Our target is a Debye temperature of 468 K, with a tolerance of 10 K, somewhere among 14 crystals that contain nickel. We calculate the candidates one by one with MACE-MPA-0 in MACE 0.3.16.

The table below lists the mean atomic mass of each candidate, which is already known.

```
candidate,mean atomic mass (u)
Mn2Ni3Au3 (P-4m2),109.61
Fe3CoNi8 (Pmmm),58.00
In2Ni3Ag (P-6m2),85.60
NbNi3 (P6_3/mmc),67.25
La2AlNiO6 (P4/mmm),45.95
Ni3Au3Sn2 (Pm),125.55
Ni2PdSn4 (P1),99.81
Fe2Ni3Pt3 (P-4m2),109.13
Ni3IrSiGe3 (Pm),76.78
Co2NiPdSi3Ge (Pm),54.98
FeNi2Pt2 (R-3m),112.68
FeNiSi2 (Pmn2_1),42.68
Ni3PdSiGe3 (Pm),66.06
Co2NiPt (Cmmm),92.91
```

To choose the next candidate, the workflow relies on earlier results for crystals that contain nickel: in these, a higher mean atomic mass mostly comes with a lower Debye temperature. Our first calculation, for FeNiSi2, gives a Debye temperature of 603 K. Since the value is too high, we pick NbNi3, whose mean atomic mass is higher at 67.25 u. The calculation gives 470 K. This crystal therefore meets the target of 468 K, and the search is complete after two runs.